The target is a lattice parameter c of 5.4531 Å for Pd2Si (P6_3/mmc), with a tolerance of 0.0040 Å. The setting to be varied is the pressure. All runs use AM05 in VASP 6.6.1. Only the settings 0, 1.5, 3, 4.5 and 6 GPa can be computed. Values between them are not available.

A first calculation at 0 GPa yields 5.5210 Å. So far the result is too high. It is known that pressure usually shortens the lattice parameters. The search therefore moves to 3 GPa. The value there is 5.4760 Å. On a linear estimate, the target lies at about 4.5 GPa. The nearest setting we can use is 4.5 GPa. There the value is 5.4557 Å. The target is reached at 4.5 GPa, with 5.4557 Å. In total, three runs were needed.